# Finding a target density among crystals that contain oxygen

Calculations in VASP with LDA give the density of one candidate at a time. The search covers 11 crystals that contain oxygen. The target is 5.3 g/cm³, within 0.1 g/cm³.

We already have the mean atomic mass for all candidates:

```
candidate       structure  mean atomic mass (u)
CsKO         half-Heusler                 62.67
La2ScAlO6          P4/mmm                 44.58
LaAl2BiO6           I-42m                 49.78
Ba4ZrPb3O12         Im-3m                 72.71
ZnCuO2              P-4m2                 40.23
SrTiO3                R3m                 36.70
YSc2AlO6               R3                 30.18
HfNbGe2O8           I-4m2                 45.39
Zn2AlAgS2O2          Fmm2                 45.22
Zn3AlInO6             R3m                 39.45
Ba2TaBiO6          P4/mmm                 76.06
```

We can use a trend here. Earlier results for crystals that contain oxygen show that the density is mostly higher where the mean atomic mass is higher. This points to the next candidate. First up: LaAl2BiO6, with a density of 7.9 g/cm³. That is too high. So a crystal with a lower mean atomic mass comes next: SrTiO3, whose mean atomic mass is 36.70 u. It gives 5.3 g/cm³. This is within the tolerance. It is the crystal we were looking for.